The aim is to find the thickness of a film with (001) faces that brings the minimum direct gap of Na2SO4 (Fddd) to 4.744 eV, within a tolerance of 0.006 eV. The calculations are carried out with PBE in GPAW 26.7.0. Calculations could be carried out only at the following settings: 6.2, 9.4, 12.5 and 15.6 Å.

At 9.4 Å, the result was 4.683 eV. The value falls short of the target, and one run alone does not indicate the direction. A second run at 15.6 Å gave 4.760 eV. The target is enclosed by the runs at 9.4 Å and 15.6 Å. A run at 12.5 Å, which lies between them, gave 4.741 eV. The target is thus met within the tolerance, and the search concludes.

The runs described above are listed below in the order in which they were carried out.

| thickness (Å) | minimum direct gap (eV) |
|---|---|
| 9.4 | 4.683 |
| 15.6 | 4.760 |
| 12.5 | 4.741 |